Crystals that contain tantalum: looking for a given density

The task is to find which of 13 crystals that contain tantalum has a density of 7.17 g/cm³, within 0.40 g/cm³. We calculate the density for one candidate at a time with BEEF-vdW in VASP. We already know the mean atomic mass of all candidates. Here it is:

| candidate | mean atomic mass (u) |
|---|---|
| TiTaAlC (P6_3mc) | 67 |
| KTaO3 (R-3) | 54 |
| TaWGe (P4/nmm) | 146 |
| TaAl2N3O (Immm) | 42 |
| TaN (NiAs type) | 97 |
| Ta3NbSi2 (Fmm2) | 115 |
| Sc2TaN3O (Immm) | 47 |
| ZrTa8Nb (P-1) | 163 |
| Hf2TaC3 (I4/mmm) | 96 |
| TaWSi4 (P4/nmm) | 80 |
| Ca2ScTaO6 (Fm-3m) | 40 |
| YTaO4 (P2/c) | 56 |
| TaMoSi (P-62m) | 102 |

Earlier results for crystals that contain tantalum show that those with a higher mean atomic mass mostly have a higher density. We use this to guide the choice.

For TaMoSi, the first crystal we try, the result is 10.93 g/cm³. We are above the target. The next crystal, TiTaAlC, has a lower mean atomic mass (67 u) and gives 7.86 g/cm³. From a straight line through the last two results, the target should sit at a mean atomic mass of about 59 u. YTaO4, with 56 u, is the nearest remaining candidate and gives 7.28 g/cm³. This is the one we were looking for, found after three runs.